The aim here is a density of 6.436 g/cm³ for GeTeO4 (Cmmm), to within 0.030 g/cm³, by adjusting the pressure. Each trial is a calculation with PBE in CP2K. Only the following settings can be computed: 0, 5, 10, 15 and 20 GPa.

A first calculation at 15 GPa yields 6.288 g/cm³. It is known that pressure raises the density. Because the result obtained so far is too low, the next run uses 20 GPa, and it yields 6.422 g/cm³. At 20 GPa we get 6.422 g/cm³, close enough to 6.436 g/cm³. The search is complete after two runs.